**Screening films that contain lithium for a desired ionisation energy**

The aim is to find, among 13 films that contain lithium, one with an ionisation energy of 6.32 eV within 0.20 eV. Candidates are calculated one at a time with PBEsol in VASP 6.6.1. From earlier calculations, the candidates have the following values of band gap.

| candidate | crystal structure | film | band gap (eV) |
|---|---|---|---|
| LiAsSe2(010) | Cc | 13.5 Å | 0.60 |
| Na3LiS4(11-20) | P-6m2 | 6.5 Å | 1.20 |
| LiBr(11-20) | – | 8 Å, Br at the surface | 5.04 |
| Li4NCl(11-20) | R-3m | 5.4 Å | 1.41 |
| LiInO2(100) | I4_1/amd | 6.5 Å | 1.86 |
| Na3Li2Cl5(001) | – | 14 Å, Li at the surface | 4.86 |
| Li3PS4(100) | I-42m | 5.5 Å | 2.68 |
| LiNbO3(001) | C2/c | 4.9 Å | 2.91 |
| Li2TaNbO6(010) | Amm2 | 6.6 Å | 3.97 |
| LiInTe2(11-20) | P3m1 | 4.5 Å | 2.14 |
| LiTeH(110) | Pmc2_1 | 11.2 Å | 2.21 |
| CaLiN(010) | Pnma | 5.4 Å | 0.59 |
| NaLiGa2Te4(100) | I-4 | 10.1 Å | 1.54 |

Previous calculations on films that contain lithium show a tendency for the ionisation energy to be higher when the band gap is larger, and this informs the selection. The first candidate is Li2TaNbO6(010), whose ionisation energy comes out as 7.84 eV. The result exceeds the target, so the search turns to a smaller band gap. With LiTeH(110), whose band gap is 2.21 eV, the value is 4.98 eV. A linear estimate places the target at a band gap of about 3.03 eV. Among the remaining candidates, LiNbO3(001) is nearest with 2.91 eV, and its result is 6.32 eV. With the target at 6.32 eV, this result is close enough, and the search concludes with this crystal.